What pressure brings VAsBr (Cmmm) to the wanted density

At which pressure does the density of VAsBr (Cmmm) reach 5.73 g/cm³, within 0.01 g/cm³? Calculations with PBEsol in the unnamed code answer this. The available settings are 0, 1, 2, 3 and 4 GPa, and no other values can be run.

A first run is made at 2 GPa, and it gives 5.65 g/cm³.

It is known that pressure raises the density. Since the value so far is too low, this points the search toward 3 GPa, and that setting gives 5.73 g/cm³. No more runs are needed, since this result is within the tolerance of the target.